A lattice parameter b of 12.479 Å, within 0.040 Å, is targeted for WMoP2I2 (Pmc2_1) by varying the pressure. All runs were made in CP2K 2026.2 with optB88-vdW. Runs can only be performed at the following settings: 0, 1, 2 and 4 GPa.

A first calculation was made at 0 GPa, giving 13.185 Å. The value so far is too high. Since pressure usually shortens the lattice parameters, the next run uses 1 GPa, which gives 12.920 Å. A linear estimate from the last two runs puts the target at about 2.7 GPa. The closest setting available, 2 GPa, was used and gives 12.728 Å. The linear estimate based on the last two points is about 3.3 GPa. Since 4 GPa is the nearest setting that can be used, it was run next and yields 12.453 Å. The result is close enough to the target of 12.479 Å, and four runs were needed in total.